At what biaxial strain in the (010) plane does Si3Sn3N8 (Pm) reach a mean nearest-neighbour distance of 1.821 Å, to within 0.001 Å? Calculations with r2SCAN in VASP 6.6.1 can settle this. Only the following settings are available for the runs: -1.2, 0, +1.2 and +2.4 %.

A first calculation at +2.4 % comes out at 1.831 Å. The value so far is too high. Since stretching a crystal usually moves its atoms apart, the next setting to try is +1.2 %, and that gives 1.821 Å. That is within the tolerance, so the search stops here.